**Matching a required lattice parameter c of HfNb3Si4 (Pmmm) through the pressure**

Using PBEsol in VASP, we searched for the pressure at which the lattice parameter c of HfNb3Si4 (Pmmm) came to 7.538 Å, within 0.008 Å. Calculations could be done only for the settings 0, 4, 8, 12 and 16 GPa, and no values between or beyond these were available.

The first setting tried was 0 GPa, and the result was 7.577 Å. At this point the value was too high. From physics, pressure usually shortens the lattice parameters. Following this, 8 GPa was run next and gave 7.492 Å. The last two runs, joined by a straight line, pointed to about 3.7 GPa. Since the nearest available setting was 4 GPa, the run was made there. It gave 7.533 Å. Since this lay within the tolerance, no further runs were needed, and three runs had been made in total.